At which biaxial strain in the (0001) plane does the volume per atom of Ca2MgZn3O6 (R3) reach 13.99 Å³, within 0.03 Å³? Calculations with SevenNet-0 in SevenNet 0.13.0 are used to answer this question. Within this study, a crystal can be computed at -3, -2, -1 and 0 % only.

At 0 %, the starting point, the calculation returns 14.04 Å³. It is well established that stretching a crystal usually gives it more volume. As the current result was too high, the setting -1 % was the sensible next choice, and it returned 13.90 Å³. No setting met the target. The results at -1 % and 0 %, which are neighbouring settings, bracket 13.99 Å³, yet neither lies within the tolerance. The closer of the two is 0 %, at 14.04 Å³, and a straight-line interpolation between them reaches the target near -0.4 %.